# The electronic permittivity of Ga2TeS2 (I4_1md) versus the strain along [100] under uniaxial stress, and where it meets the target

At what strain along [100] under uniaxial stress does Ga2TeS2 (I4_1md) get an electronic permittivity of 6.77, within 0.01? Calculations with PBEsol in the unnamed code answer that. As for the grid, it covers -3, -1.5, 0, +1.5 and +3 % and nothing in between, since no other settings could be run.

At 0 %, the first calculation comes out at 6.82.

Since the value is too high and a single point gives no direction, I tried -3 % next, which gives 6.96.

Based on a straight line through the previous two runs, about +1.1 % should do it. Running at +1.5 %, the nearest option, gives 6.77.

Done: +1.5 % gives 6.77, close enough to 6.77, after three runs.

Below is each run mentioned above, listed in the order it was made.

```
strain (%)	electronic relative permittivity
0	6.82
-3	6.96
1.5	6.77
```